Our task is to locate the pressure that brings the lattice parameter a of NaHF2 (R-3m) to 3.469 Å, within 0.010 Å, by means of PBEsol calculations in VASP. The search is restricted to the settings at which runs can be performed, namely 0, 2, 4 and 6 GPa.

At 2 GPa, the initial run gives 3.371 Å. As the value found so far is too low and pressure usually shortens the lattice parameters, the search continues with 0 GPa. The result at this setting is 3.464 Å. The result therefore meets the target within the tolerance. In total, two runs were needed.